Finding the biaxial strain in the (001) plane that gives Fe3Pt (Cu3Au type) a chosen volume per atom

Let me now determine at which biaxial strain in the (001) plane the volume per atom of Fe3Pt (Cu3Au type) equals 12.335 Å³ to within 0.010 Å³. I calculate it with PBEsol, running VASP. The runs I have available cover -2.4, -1.2, 0, +1.2 and +2.4 % and nothing in between.

At -1.2 % I obtain 12.310 Å³. The current result is too low. I use the fact that stretching a crystal usually gives it more volume, so 0 % is the natural next step. It gives 12.381 Å³. I end the search without a match. Settings -1.2 % and 0 % bracket 12.335 Å³, yet both miss it by more than the tolerance. I report -1.2 %, the closer one, with 12.310 Å³, and note that linear interpolation puts the target near -0.8 %.